For BN (wurtzite), the biaxial strain in the (0001) plane is varied until the mean nearest-neighbour distance comes within 0.0010 Å of 1.5367 Å. All runs use PBE in GPAW 26.7.0. No setting other than -2.25, -1.5, -0.75 and 0 % is open for a run.

The first run, at 0 %, gives 1.5663 Å.
The value so far is too high. It is known that stretching a crystal usually moves its atoms apart. The next setting is therefore -0.75 %. It gives 1.5564 Å.
The next setting comes from a straight line through the last two runs, which gives about -2.24 %. The nearest available choice is -2.25 %. The run there gives 1.5369 Å.
The search ends here, after three runs. The result is within the tolerance.